### Films with (110) faces: a search on electron affinity

Target: an electron affinity of 1.20 eV, within 0.09 eV. The candidates are 8 films with (110) faces. We run vdW-DF-C09 calculations in SIESTA 5.4.2, one crystal after another. The crystal structures were relaxed beforehand with PBEsol. The table below shows the band gap for each candidate. These values come from earlier calculations.

| candidate | crystal structure | film | band gap (eV) |
|---|---|---|---|
| Ga2PN(110) | – | 8 Å, N at the surface | 0.15 |
| Rb3I2Br(110) | P4/mmm | 12.1 Å | 3.56 |
| GaP(110) | zinc blende | 17.3 Å | 0.98 |
| RbInS2(110) | I-42d | 5.2 Å | 2.85 |
| Sc3In2N5(110) | I4/mmm | 9.1 Å | 0.78 |
| ScAuSn(110) | half-Heusler | 4.5 Å | 0.41 |
| ZrHfO4(110) | I4_1/a | 7.1 Å | 3.49 |
| Ga2AsP(110) | – | 8 Å, As at the surface | 0.98 |

We pick candidates using earlier results for films with (110) faces. In that group, a larger band gap mostly means a smaller electron affinity.

For Ga2AsP(110), the first candidate, we get 4.03 eV. The result is above the target. The next candidate should have a larger band gap. We take Rb3I2Br(110), whose band gap is 3.56 eV, and get 1.21 eV. This crystal matches the target within the tolerance. The search is done.